Which of 14 films that contain selenium had an ionisation energy of 4.831 eV, within 0.050 eV? We calculated one candidate after another with r2SCAN in VASP. All structures had first been relaxed with PBEsol.

Each candidate's band gap, taken from earlier calculations, is given in the table.

| candidate | crystal structure | film | band gap (eV) |
|---|---|---|---|
| SnPbSeS(11-20) | P3m1 | 6.2 Å | 0.91 |
| CaSe(001) | rock salt | 11.8 Å | 2.60 |
| K3Se2Cl3O7(010) | – | 8 Å, Se at the surface | 2.70 |
| Mg3Se2S(100) | I-4m2 | 6.2 Å | 3.21 |
| ZnCd4Se2S3(100) | Imm2 | 6.2 Å | 2.19 |
| Y3P3Se2O10(100) | – | 10 Å, Se at the surface | 2.27 |
| PbSe(110) | rock salt | 10.8 Å | 0.21 |
| Cd2HgSe2S(100) | Imm2 | 8.5 Å | 1.44 |
| Te2Se(100) | C2 | 10.8 Å | 0.75 |
| HfPt2TeSe5(010) | Cm | 3.8 Å | 0.62 |
| MgCd4Te3Se2(100) | I-4m2 | 6.7 Å | 1.77 |
| OsSe2(001) | Pa-3 | 11.9 Å | 0.26 |
| InTlSe2(101) | I4/mcm | 10.4 Å | 1.56 |
| Sn2SeS(100) | Pmn2_1 | 6.2 Å | 0.75 |

Among films that contain selenium, earlier results had shown that the ionisation energy was mostly higher where the band gap was larger. We used this to pick candidates.

The search began with PbSe(110), at 4.466 eV. To bring the value up, we picked SnPbSeS(11-20), with a larger band gap of 0.91 eV, and obtained 4.943 eV. Since the result was too high, we chose Te2Se(100), with a smaller band gap of 0.75 eV. It gave 4.855 eV. With this result the crystal was identified, and the search was complete.